The aim is to find the share of Ta replaced by Ti at which the longitudinal speed of sound of TaC (rock salt) reaches 10.2 km/s, to within 0.1 km/s. This is answered with PBEsol calculations in VASP. The available runs are restricted to 25, 50, 75 and 100 %.

Run one is made at 75 % and gives 8.6 km/s.
This is below the target, and a single run does not show which way to move, so a second run is made at 25 %. It gives 7.2 km/s.
The last step went the wrong way, so the next run is at 100 %, on the other side. It gives 10.2 km/s.
This falls within tolerance, so the search is complete after three runs.